### Finding the biaxial strain in the (100) plane at which CdCu2SiTe4 (I-42m) reaches a target minimum direct gap

The task is to tune the biaxial strain in the (100) plane for CdCu2SiTe4 (I-42m) until its minimum direct gap is 0.397 eV, give or take 0.006 eV. Each run is an LDA calculation in SIESTA 5.4.2. Runs are possible only at -4.5, -3, -1.5 and 0 %.

The first run is at 0 %. It gives 0.408 eV. The first run used the setting at one end of the range, and its value came out too high. Only settings on one side remain, so -3 % is next. It gives 0.344 eV. The target lies between the results at -3 % and 0 %. So the next run is at -1.5 %, between the two. It gives 0.393 eV. The tolerance is met, and no further run is needed. Interpolated between runs: 0.397 eV at about -1.10 %.